This search covers 15 crystals of four elements. It seeks a band gap of 1.737 eV (tolerance 0.100 eV) and calculates it with r2SCAN in GPAW for one candidate at a time. The formation energy of each candidate, known from earlier calculations:

```
candidate,formation energy (eV/atom)
ZnInAsSe (R3m),-0.58
Ta2Nb2VN5 (P-6m2),-1.30
AlIn2Sb2As (I-4m2),-0.30
SrTi3Pb2O9 (Amm2),-2.82
Cu4GeSnTe6 (Cm),-0.16
Sc2InBN4 (P3m1),-0.85
Ba3SrSn2O8 (Amm2),-2.59
NiPtRu2Si4 (Pm),-0.61
Al8Sb3P2N3 (P3m1),-0.34
Co4NiCuS8 (F-43m),-0.55
Ti3ZnCdO8 (R3m),-2.63
Zn4CdTe4Se (R3m),-0.59
ZrMoSiC (R3m),-0.42
CaCr4CoO8 (F-43m),-2.34
Nb3Co3Si2Ge (P-6),-0.53
```

Among crystals of four elements, a higher formation energy has mostly gone with a smaller band gap in earlier results, and the choice follows this.

1. ZrMoSiC is run first and yields 0.000 eV.
2. Below the target. A lower formation energy is tried with Ta2Nb2VN5 (-1.30 eV/atom), which gives 0.000 eV.
3. Too low, so next is SrTi3Pb2O9, with its lower formation energy (-2.82 eV/atom). It comes out at 2.373 eV.
4. The last two results, on a straight line, call for a formation energy near -2.41 eV/atom. CaCr4CoO8 comes closest with -2.34 eV/atom and gives 1.732 eV.

This is the crystal the search was for, and no further candidate is checked.